At which biaxial strain in the (100) plane does the mean nearest-neighbour distance of BaZr2PbO6 (Amm2) come to 2.157 Å, within 0.001 Å? The question is addressed by calculations with PBEsol, carried out in VASP. Calculations are available only at -3, -2, -1 and 0 %, so the question can be answered only for these settings.

A first calculation is made at 0 % and gives 2.161 Å. As the result is too high and stretching a crystal usually moves its atoms apart, the search moves to -1 %. That run gives 2.157 Å. The result is close enough to the target value of 2.157 Å, so the search ends after two runs.